## Searching crystals with the rock-salt structure that contain carbon for a given elastic constant C44

Let's find a crystal among 8 crystals with the rock-salt structure that contain carbon whose elastic constant C44 is 132 GPa, within 2 GPa. We run VASP with r2SCAN on one candidate at a time.

The table below lists the formation energy for each candidate, taken from earlier calculations.

| candidate | formation energy (eV/atom) |
|---|---|
| TaC | -0.72 |
| InC | 1.34 |
| GeC | 1.24 |
| MoC | 0.10 |
| VC | -0.59 |
| ZrC | -1.07 |
| HfC | -1.18 |
| SnC | 1.22 |

Earlier results for crystals with the rock-salt structure that contain carbon show that those with a higher formation energy mostly have a lower elastic constant C44, and we use this to guide the choice. The first candidate is HfC, which gives 191 GPa. Too high. MoC, whose formation energy is 0.10 eV/atom, is higher in formation energy and gives 134 GPa. That settles it: this is the crystal we were looking for, found after two runs.